We searched for the biaxial strain in the (001) plane that gave AlSiGeO6 (P2) a strain normal to the plane of 1.9 %, within 0.2 %. The calculations used LDA in GPAW. Runs were possible only at -1.6, -0.8, +0.8 and +1.6 %.

The first run was at -1.6 %. It gave 2.3 %. We had a value that was too high. The physics was clear: a crystal that is stretched in a plane usually gets thinner across it. So -0.8 % came next. Its result was 1.2 %. No setting met the tolerance. The target of 1.9 % lay between the results of two neighbouring settings, -1.6 % and -0.8 %. Of the two, -1.6 % came closer, with 2.3 %. Joining the two results by a straight line gave about -1.31 % for the target.